Our question is at what strain along [1-100] under uniaxial stress the mean nearest-neighbour distance of CrN (P6_3/mmc) reaches 1.9875 Å, allowing a tolerance of 0.0010 Å. To answer it, we run calculations with PBEsol in SIESTA 5.4.2. Only -3, -2, -1 and 0 % are available as settings for the runs, and any answer must be chosen from among them.

A first run at 0 % gives us 1.9963 Å. Because the current value is too high, we need to push it the other way. Here a basic physical fact helps: stretching a crystal usually moves its atoms apart. Following it, we choose -1 % and obtain 1.9875 Å. That result is close enough to the target, 1.9875 Å, and the search ends after two runs.